### Formation energy as a selection criterion for crystals that contain barium

A formation energy of -1.093 eV/atom, within 0.090 eV/atom, is the target of this search among 9 crystals that contain barium. For each candidate, the formation energy is obtained from a separate PBE calculation in CP2K. Values of volume per atom from earlier calculations are given for each candidate in the following table.

```json
[
  {"candidate": "Ba3ReH7 (P6_3/mmc)", "volume per atom (Å³)": 18.9},
  {"candidate": "BaZr2PbO6 (Pmm2)", "volume per atom (Å³)": 15.2},
  {"candidate": "Ba2TaSnO6 (Fm-3m)", "volume per atom (Å³)": 15.6},
  {"candidate": "Ba2NaCu2AgO4 (P-1)", "volume per atom (Å³)": 19.5},
  {"candidate": "BaCaZr2O6 (Amm2)", "volume per atom (Å³)": 14.9},
  {"candidate": "Ba2ZrTiO6 (Fm-3m)", "volume per atom (Å³)": 14.2},
  {"candidate": "BaSrZrTiO6 (Pmmm)", "volume per atom (Å³)": 13.9},
  {"candidate": "Ba3Y2S6 (I4/mmm)", "volume per atom (Å³)": 31.1},
  {"candidate": "BaTi2PbO6 (I4mm)", "volume per atom (Å³)": 14.0}
]
```

For crystals that contain barium, it is known from earlier results that a larger volume per atom is mostly accompanied by a higher formation energy. This trend is used to select the next candidate.

The search starts with Ba3ReH7, which gives -0.370 eV/atom.

The last result exceeds the target. A candidate with a smaller volume per atom is therefore calculated: BaSrZrTiO6 (13.9 Å³), which yields -3.171 eV/atom.

The last result falls short of the target. A candidate with a larger volume per atom is therefore calculated: Ba2TaSnO6 (15.6 Å³), which yields -2.555 eV/atom.

The search was concluded without a match after three runs. Based on the results obtained and the rule used to guide the search, the sought crystal is expected to have a volume per atom between 15.6 Å³ and 18.9 Å³, but none of the untried candidates falls within this range. The closest result was obtained for Ba3ReH7, with -0.370 eV/atom.